I want to find which of the 13 crystals of space group Pmmn reaches a minimum direct gap of 0.839 eV, within 0.200 eV. To answer this I calculate one candidate at a time with PBE+D3(BJ) in GPAW 26.7.0. The table below gives the known mean atomic mass of each candidate.

```
candidate,mean atomic mass (u)
WMoSe4,99.28
AlOF,20.66
Ta2Se5,108.11
HfNCl,75.98
AlClO,26.14
HfBrN,90.80
ZrIN,77.38
Nb2O5,37.97
ZrNCl,46.89
TiBrN,47.26
GaSBr,60.56
InBrO,70.24
ZrBrN,61.71
```

Earlier results for crystals of space group Pmmn show that those with a higher mean atomic mass mostly have a smaller minimum direct gap. This relation guides the choice among the candidates.

1. The first calculation, for GaSBr, gives a minimum direct gap of 1.438 eV.
2. The value lies above the target, which points to a higher mean atomic mass. The next candidate is HfNCl, with 75.98 u, and it yields 2.147 eV.
3. The rule of thumb fails for HfNCl, whose result is further from the target. I note that mean atomic mass is not decisive and go on. Since the result is above the target, I picked a crystal with a higher mean atomic mass: WMoSe4, at 99.28 u. It gives 1.065 eV.
4. A straight line through the last two points gives a target mean atomic mass of roughly 104.15 u. Among those left, Ta2Se5 is closest at 108.11 u, and its result is 0.797 eV.

That matches the target of 0.839 eV, and the search ends after four runs.